# Which strain along [001] under uniaxial stress gives BaSrZr2O6 (Pmm2) the mean nearest-neighbour distance we want?

At which strain along [001] under uniaxial stress does the mean nearest-neighbour distance of BaSrZr2O6 (Pmm2) reach 2.1905 Å, within 0.0020 Å? We answer this with PBEsol calculations in VASP. Keep in mind that runs exist for -3, -1.5, 0, +1.5 and +3 % only.

The first run, at 0 %, gives 2.2120 Å.
This value is above the target. With only one point, the direction is not yet clear, so we try +3 % next and get 2.1898 Å.
The result is within the tolerance, and the search is finished after two runs.
By interpolation, the setting for exactly 2.1905 Å is about +2.91 %.